The task is set for Cu2Ir (I4/mmm). At which biaxial strain in the (110) plane does its mean nearest-neighbour distance come to 2.5167 Å, within 0.0020 Å? Calculations with PBEsol in Quantum ESPRESSO 7.5 are used to answer this. Calculations can be carried out at -1.5, -1, -0.5 and 0 %, and at no other settings.

The first run is made at 0 %. It gives 2.5449 Å. -0.5 % is chosen next. The reason is that the current value is too high and stretching a crystal usually moves its atoms apart. The run at -0.5 % gives 2.5314 Å. A straight line through the last two results points to about -1.04 %. The closest available setting, -1 %, gives 2.5175 Å. The tolerance is met, so no further runs are needed.